Finding a crystal with a set minimum direct gap among crystals that contain sulfur

This search asks which of 12 crystals that contain sulfur has a minimum direct gap of 0.37 eV, within 0.07 eV. We calculate the minimum direct gap with WC in GPAW 26.7.0, one candidate at a time. A prior relaxation with PBE provides the crystal structures for these calculations. The following table gives the known mean atomic mass for all candidates.

```
candidate,structure,mean atomic mass (u)
B2TeS2,I4_1md,43
CdPbS2,P3m1,96
SnS2,Fd-3m,61
Zn6Te5S,Cm,89
Mg2Zn3Hg3S8,P3m1,69
ZrSn3S8,R-3m,59
CaSO4,F-43m,23
LiZrCuS3,Cmcm,43
Pb3SeS2,P-3m1,127
Li3PSe2S2,P-42_1m,34
Pb2SeS,P4/mmm,131
NaLi4Tl3S4,P-43m,66
```

The search draws on a trend from earlier results: crystals that contain sulfur with a higher mean atomic mass mostly have a smaller minimum direct gap.

The first candidate is SnS2, with a minimum direct gap of 1.17 eV.

The result exceeds the target. We pick Zn6Te5S, with a higher mean atomic mass of 89 u, and obtain 0.67 eV.

From a straight line through the last two points, the target lies at a mean atomic mass near 106 u. The nearest remaining crystal, CdPbS2 at 96 u, returns 1.78 eV.

Against the rule of thumb, CdPbS2 lands further from the target. The mean atomic mass alone does not decide the outcome. To bring the value down, the next candidate is Pb2SeS, with a higher mean atomic mass of 131 u. It gives 0.21 eV.

A linear estimate from the last two results places the target near a mean atomic mass of 127 u. The closest remaining candidate is Pb3SeS2, at 127 u, which yields 0.32 eV.

With this result inside the tolerance, the search is complete.